## Biaxial strain in the (001) plane required for a target mean nearest-neighbour distance in Si5GeC2 (Pmm2)

The aim is to find the biaxial strain in the (001) plane at which Si5GeC2 (Pmm2) has a mean nearest-neighbour distance of 2.1026 Å, to within 0.0007 Å. Calculations were performed with PBE using VASP 6.6.1. Results exist for the settings -0.5, 0, +0.5 and +1 % only. Intermediate settings were not computed.

The run at 0 %, the first of the series, gives 2.1070 Å. As stretching a crystal usually moves its atoms apart, and the value obtained so far was too high, the search continued with −0.5 %. The result was 2.1025 Å. The result is close enough to 2.1026 Å, so no further runs are needed. The search took two runs.